## The minimum direct gap across crystals that contain germanium and how to locate a target value

Among 14 crystals that contain germanium, we look for a minimum direct gap of 1.240 eV, within 0.080 eV. The minimum direct gap of each candidate is calculated in turn, with optB86b-vdW in VASP.

Before starting, it helps to look at what is already known. The formation energy of each candidate has been calculated before and is given below.

```
candidate           structure  formation energy (eV/atom)
Ba2HfGeO6              P4/mmm                     -3.0351
Zn3GeTeSe2S                Pm                     -0.4726
Zr2SiGeO8                Cmm2                     -2.8726
Si5Ge3                     Pm                      0.0144
Ge4TeSeS2                  Pm                     -0.2841
Ge2As2O                Cmc2_1                     -0.3937
ZrGeO4                   R-3m                     -2.3866
GeBi2Te4                 R-3m                     -0.2021
Ge2N2O                 Cmc2_1                     -0.6603
TiGeO3       cubic perovskite                     -2.2367
Li2GeN2                I4/mmm                     -0.2290
SiGe                     Imm2                      0.0246
SiGe                 wurtzite                      0.0520
SiGe3                     R3m                      0.0152
```

Earlier results for crystals that contain germanium suggest a trend: a higher formation energy usually comes with a smaller minimum direct gap. The choice of candidates follows this trend.

The search starts at ZrGeO4, and the minimum direct gap we obtain is 2.085 eV. That is too high, so we turn to a crystal with a higher formation energy: Ge2N2O, with -0.6603 eV/atom. It gives 2.904 eV. This is a reminder that formation energy is only a guide. The result for Ge2N2O went the wrong way, and the search goes on. To bring the result down, we pick a crystal with a higher formation energy, namely SiGe (wurtzite) at 0.0520 eV/atom. The calculation gives 0.392 eV. The linear estimate gives a formation energy of about -0.1885 eV/atom. The nearest candidate left is GeBi2Te4, whose formation energy is -0.2021 eV/atom, and its result is 0.516 eV. Too low. We therefore choose Zn3GeTeSe2S, with a lower formation energy of -0.4726 eV/atom, and obtain 1.242 eV. This crystal meets the target of 1.240 eV within the tolerance, so it is the one we were looking for. The search took five runs.